We want to find the pressure at which the density of InBN2 (R3m) reaches 6.07 g/cm³, within 0.01 g/cm³. To answer this, we run PET-OMat-S calculations in UPET. Calculations can be run only at the settings 0, 2, 4 and 8 GPa.

Our starting point is 0 GPa. There the result is 5.93 g/cm³. We know that pressure raises the density. With the current value too low, this points to 2 GPa as the next setting, and the run there gives 6.00 g/cm³.

A linear estimate from the last two runs points to about 4.0 GPa. The nearest setting we can use is 4 GPa, and it gives 6.07 g/cm³. Since this falls within the tolerance, the search ends after three runs.